For InSe (single layer), the share of Se replaced by S is sought at which the band gap equals 1.57 eV within a tolerance of 0.02 eV. The band gap is calculated with LDA using Quantum ESPRESSO. All calculations used structures that had previously been relaxed with r2SCAN. Calculations are available only at 0, 25, 50, 75 and 100 %.

A first calculation at 50 % yields 1.46 eV. This is below the target. As a single run does not show which direction to take, a second run is made at 25 %. It gives 1.40 eV. A linear estimate from the last two runs places the target at about 96 %. The run is made at 100 %, the nearest available setting, and gives 1.60 eV. As the target falls between the values obtained at 50 % and 100 %, an intermediate run is made at 75 %. The result is 1.52 eV. The search ends without a setting that satisfies the tolerance. Settings 75 % and 100 % are neighbours, and the target of 1.57 eV lies between their results. Of these, 100 % comes closest, at 1.60 eV. Interpolating linearly, the target would be reached near 91 %.